**Search over biaxial strain in the (110) plane for a chosen maximum zone-centre phonon frequency without LO shift of Y2ScInN4 (I4/mmm)**

This search sought the biaxial strain in the (110) plane giving Y2ScInN4 (I4/mmm) a maximum zone-centre phonon frequency without LO shift of 599 cm⁻¹, within 5 cm⁻¹. All runs used PET-OMAD-S+D3(BJ) with UPET 0.3.1. Runs were possible only at -2, -1, 0 and +2 %.

Run 1 was made at 0 % and gave 543 cm⁻¹. Since the result was too low and the direction was not yet known, a run at +2 % was added. It returned 493 cm⁻¹.

A straight line through the two latest runs gave about −2.2 % for the target, so the next run was at −2 %, the closest available. It gave 599 cm⁻¹. This was within the tolerance, and the search for 599 cm⁻¹ ended after three runs.